We seek, among 15 crystals that contain lead, one with a formation energy of −1.6026 eV/atom (tolerance 0.1000 eV/atom). Candidates are calculated one by one with MACE-MPA-0 in MACE 0.3.16. Earlier calculations give the volume per atom of each candidate, listed below.

<table>
<tr><th>candidate</th><th>structure</th><th>volume per atom (Å³)</th></tr>
<tr><td>Li2SiPb</td><td>P6_3/mmc</td><td>22.913</td></tr>
<tr><td>SnPbP2</td><td>P2/c</td><td>26.824</td></tr>
<tr><td>Ag2GePbTe4</td><td>Ama2</td><td>31.971</td></tr>
<tr><td>TiAl2PbO6</td><td>I-42m</td><td>10.454</td></tr>
<tr><td>Mg4SiPbO8</td><td>F-43m</td><td>11.144</td></tr>
<tr><td>Ga2HgPb2O6</td><td>R-3m</td><td>17.655</td></tr>
<tr><td>Sr2TiPbO6</td><td>Fm-3m</td><td>13.889</td></tr>
<tr><td>Li2PbO2</td><td>C2/c</td><td>15.069</td></tr>
<tr><td>La2GePbO6</td><td>P4/mmm</td><td>14.892</td></tr>
<tr><td>SrTi2PbO6</td><td>Fm-3m</td><td>12.424</td></tr>
<tr><td>SnPbSe2</td><td>R-3m</td><td>28.960</td></tr>
<tr><td>SnPb5O8</td><td>P4_22_12</td><td>19.136</td></tr>
<tr><td>Sr2NbPbO6</td><td>P4/mmm</td><td>15.390</td></tr>
<tr><td>Sr2Hf3PbO9</td><td>P4/mmm</td><td>14.252</td></tr>
<tr><td>PbSbPO6</td><td>P312</td><td>13.374</td></tr>
</table>

Earlier results suggest that, for crystals that contain lead, a larger volume per atom usually comes with a higher formation energy, so we choose accordingly.

First, SnPbSe2: −0.5044 eV/atom.

Too high. We therefore take Li2SiPb, whose volume per atom is smaller (22.913 Å³), and obtain 0.1355 eV/atom.

Against expectation, Li2SiPb moved away from the target. The volume per atom is therefore not decisive on its own. The search continues. Since the value exceeds the target, we choose a smaller volume per atom: Mg4SiPbO8 (11.144 Å³), which gives −2.4437 eV/atom.

Linearly, the target corresponds to a volume per atom of about 14.982 Å³. Among the remaining crystals, Li2PbO2, with 15.069 Å³, is nearest. It gives −1.5344 eV/atom.

This crystal therefore meets the requirement, which ends the search.